There are 8 crystals of space group C2/m to choose from, and the one wanted has a density of 7.79 g/cm³, to within 0.20 g/cm³. Its density is found by calculations with PBE in VASP 6.6.1, done for one candidate after another.

The table below lists the known mean atomic mass for each of the candidates.

| candidate | mean atomic mass (u) |
|---|---|
| Mg5SnO6 | 28.02 |
| TaW3Si8 | 79.76 |
| HfSi3O8 | 32.56 |
| CoNiRu2Si8 | 45.37 |
| Ni2Pt | 104.16 |
| Na3In2Cl5 | 47.59 |
| Mg4ZnO5 | 24.26 |
| SbAsTe2S | 96.79 |

Previous results for crystals of space group C2/m indicate that the density is mostly higher where the mean atomic mass is higher. This relation guided the search. For the first candidate, Ni2Pt, the calculated density is 13.65 g/cm³. Since the result is above the target, a crystal with a lower mean atomic mass is chosen next. This is Na3In2Cl5, whose mean atomic mass is 47.59 u, and it gives 2.90 g/cm³. A straight line through the two latest results points to a mean atomic mass near 73.32 u. The remaining candidate closest to this is TaW3Si8 (79.76 u). The calculation yields 9.51 g/cm³. At this point the search has to end. The results so far, read together with the rule we followed, point to a mean atomic mass somewhere between 47.59 u and 79.76 u, but there is no candidate left to try in that interval. Of the three runs, the one for TaW3Si8 came nearest, giving 9.51 g/cm³.